## Searching among crystals of space group R3m that contain sulfur for a target formation energy

The search covers 14 crystals of space group R3m that contain sulfur, looking for a formation energy of −0.733 eV/atom within 0.020 eV/atom. I calculated the formation energy for one candidate at a time, with SevenNet-l3i5 in SevenNet 0.13.0.

The table below gives the mean atomic mass of each candidate, which was known in advance.

```
candidate   mean atomic mass (u)
MgHg3Se2S2                 106.0
GaAuSeS                     94.4
SnPbSeS                    109.2
Zn5Pb2SeS6                  72.3
CdPbS2                      95.9
AlWMo3S8                    58.1
Zn5Hg2TeS6                  74.9
MgGaInS4                    48.2
LiSbSO                      44.2
SnPbTeS                    121.4
MgZn3Se2S2                  55.3
MgCd3Se2S2                  72.9
KS3Br                       43.0
Zn7Se5S2                    65.5
```

The choice is guided by earlier results for crystals of space group R3m that contain sulfur: in those, a higher mean atomic mass mostly came with a higher formation energy. For the first run I took CdPbS2, and the result is −0.489 eV/atom. The result is above the target. I therefore moved to a crystal with a lower mean atomic mass, namely Zn5Pb2SeS6 (72.3 u), which gives −0.637 eV/atom. A straight line through the last two results puts the target at a mean atomic mass of about 57.0 u. Of the crystals left, AlWMo3S8 comes nearest (58.1 u), and it gives −0.821 eV/atom. Drawing a straight line through the last two points, the target should lie near a mean atomic mass of 64.9 u. The closest remaining candidate is Zn7Se5S2 at 65.5 u, which gives −0.738 eV/atom. This is close enough to the target of −0.733 eV/atom, so the search ends here, after four runs.